### A target surface energy among films that contain gallium

Using SevenNet-0+D3(BJ) in SevenNet 0.13.0, we calculate the surface energy of 13 films that contain gallium one at a time until one comes to 0.502 J/m², within 0.050 J/m². From earlier calculations, the mean nearest-neighbour distance of each candidate is already known, and the table below lists these values.

```
candidate           crystal structure    film  mean nearest-neighbour distance (Å)
Sc2GaN3(010)                     Immm   8.9 Å                                 2.16
Ga2CuAgO4(11-20)                P-6m2   4.5 Å                                 1.88
Al2Ga2InP5(100)                  Imm2   5.9 Å                                 2.36
ZnGaTlO4(11-20)                   R3m   6.8 Å                                 1.97
AlGaO3(11-20)                     R3c   7.3 Å                                 1.85
GaIn4Sb3As2(010)                   Cm   8.9 Å                                 2.65
GaIn2As3(010)                      Cc   6.3 Å                                 2.51
Al4GaSb2P3(11-20)                 R3m   8.1 Å                                 2.42
Al2GaSb3(010)                    Imm2   6.5 Å                                 2.64
AlGa2N3(11-20)                   P3m1   6.3 Å                                 1.86
AlGa3Sb2As2(11-20)               P3m1  10.5 Å                                 2.50
InGaZnO4(11-20)                   R3m   8.4 Å                                 1.96
GaAlN2(110)                    P4/mmm   8.3 Å                                 2.03
```

Previous results for films that contain gallium point to a simple trend, in which those with a larger mean nearest-neighbour distance mostly have a lower surface energy. The choice of candidates follows this trend.

Our first choice is Al4GaSb2P3(11-20). Its surface energy is 0.736 J/m². Too high, so we move to a larger mean nearest-neighbour distance and try GaIn2As3(010) (2.51 Å). Its result is 0.665 J/m². The result is above the target, so we pick a crystal with a larger mean nearest-neighbour distance. Al2GaSb3(010), at 2.64 Å, gives 0.658 J/m². The value is too high. GaIn4Sb3As2(010) has a larger mean nearest-neighbour distance, namely 2.65 Å, so it comes next, giving 0.526 J/m². This is the crystal we were looking for, and the search ends here.